Search among crystals of three elements for a target maximum zone-centre phonon frequency without LO shift

The search covers 10 crystals of three elements, with a target maximum zone-centre phonon frequency without LO shift of 164.03 cm⁻¹ and a tolerance of 30.00 cm⁻¹. Calculations are made with r2SCAN in the unnamed code, one candidate at a time. From previous calculations, the mean nearest-neighbour distance is available for each candidate. These values are given below.

| candidate | mean nearest-neighbour distance (Å) |
|---|---|
| ZrVN (P4/nmm) | 2.113 |
| LuTiSi (P4/nmm) | 2.763 |
| Ti3SnO8 (Immm) | 1.962 |
| TaW2Mo (P4/mmm) | 2.764 |
| In2CS (R3m) | 2.277 |
| NbGaO4 (C2/m) | 1.883 |
| GaIn6As7 (R3m) | 2.602 |
| ScGaO3 (R3c) | 1.957 |
| NbSbO4 (P2_1/c) | 1.915 |
| CuGeAs (half-Heusler) | 2.579 |

The choice is guided by a trend seen in earlier results for crystals of three elements: as the mean nearest-neighbour distance rises, the maximum zone-centre phonon frequency without LO shift mostly falls. A maximum zone-centre phonon frequency without LO shift of 501.66 cm⁻¹ is obtained for ZrVN, the first candidate. Too high. A larger mean nearest-neighbour distance is chosen next, that of CuGeAs (2.579 Å), which yields 148.11 cm⁻¹. With two runs made in total, this crystal is identified as the one sought.